To establish the biaxial strain in the (0001) plane that gives Si3Ge (R3m) a volume per atom of 20.925 Å³ (tolerance 0.060 Å³), a series of Tersoff calculations was performed with LAMMPS. Runs are available at -2, -1, 0, +1 and +2 % and at no other settings.

The first run was performed at 0 % and gave 20.641 Å³. The current result was too low, and given that stretching a crystal usually gives it more volume, the appropriate next setting was +1 %. This run returned 20.954 Å³. The result is within the tolerance, and no further runs were needed. In total the search took two runs. By interpolation, the precise value of 20.925 Å³ corresponds to about +0.91 %.